The aim of this part of the work was to locate the biaxial strain in the (001) plane for which the strain normal to the plane of RbW2O6 (Fd-3m) equals 0.597 % within a tolerance of 0.100 %. The calculations were carried out with PET-OMAD-S in UPET. Since runs are possible only at -1.6, -0.8, +0.8 and +1.6 %, the answer is restricted to these values.

At +0.8 %, the initial run gives −0.568 %. It is known that a crystal that is stretched in a plane usually gets thinner across it. As the current result was too low, this pointed to −1.6 % as the next setting, and the run there gave 1.115 %.

Drawing a straight line through the last two points suggests that the target is reached at roughly −0.86 %. At the nearest available setting, −0.8 %, the calculation yields 0.564 %. This is close enough to the target of 0.597 % to fall within the tolerance, which ended the search.